Which of the crystals of space group R-3m has the wanted density

The target was a density of 5.441 g/cm³, within 0.200 g/cm³, and the candidates were 10 crystals of space group R-3m. I calculated them one at a time with rev-vdW-DF2 in Quantum ESPRESSO.

For every candidate the mean atomic mass was already available, as listed below.

| candidate | mean atomic mass (u) |
|---|---|
| SiP | 29.53 |
| Pb3P2O8 | 62.43 |
| InS | 73.44 |
| Bi2Te2S | 141.04 |
| AlS | 29.52 |
| AlTe | 77.29 |
| GaTe | 98.66 |
| PbBi2Te4 | 162.22 |
| P | 30.97 |
| GaS | 50.89 |

Earlier results for crystals of space group R-3m showed that those with a higher mean atomic mass mostly had a higher density, so I used that to guide the choice.

First I calculated Bi2Te2S. Its density was 7.409 g/cm³. That was too high, so I took a crystal with a lower mean atomic mass next: GaTe, with a mean atomic mass of 98.66 u. It gave 5.342 g/cm³. The result was within the tolerance, so the search among the crystals ended here after two runs.